## Finding the share of Te replaced by Se that gives Sb2Te3 (R-3m) a chosen density

In this part I wanted to find out at which share of Te replaced by Se the density of Sb2Te3 (R-3m) reaches 6.371 g/cm³, within 0.020 g/cm³. To answer this I ran calculations with rev-vdW-DF2 in VASP. Only 0, 33.3, 66.7, 83.3 and 100 % could be used as settings in my runs.

For a starting point I chose 83.3 %. This gave 5.973 g/cm³. Since the result was too low and a single run did not show the direction, I ran a second calculation at 33.3 %, which gave 6.193 g/cm³. I had moved in the right direction but was still short of the target, so my next run was at 0 %, further along. The result was 6.365 g/cm³. Since this lies within the tolerance, I took it as the final result and stopped.